Which share of N replaced by C yields the wanted distance to the site's neighbours in Sc3InN4 (I4/mmm)

Which share of N replaced by C gives Sc3InN4 (I4/mmm) a distance to the site's neighbours of 2.2924 Å? A deviation of up to 0.0020 Å is accepted. The distance to the site's neighbours is calculated with PBEsol in VASP 6.6.1. Only 0, 6.25, 12.5 and 25 % are open to calculation.

At 12.5 %, the result is 2.2762 Å. The value is too low, and one point gives no direction. A second run at 0 % gives 2.2611 Å. A straight line through the last two runs reaches the target near 25.9 %. The nearest available setting is 25 %, which gives 2.2919 Å. Close enough to the target of 2.2924 Å. The search ends after three runs.

The runs, in the order they were carried out, are collected here.

```
share replaced (%)  mean distance to neighbours (Å)
12.5                                         2.2762
0                                            2.2611
25                                           2.2919
```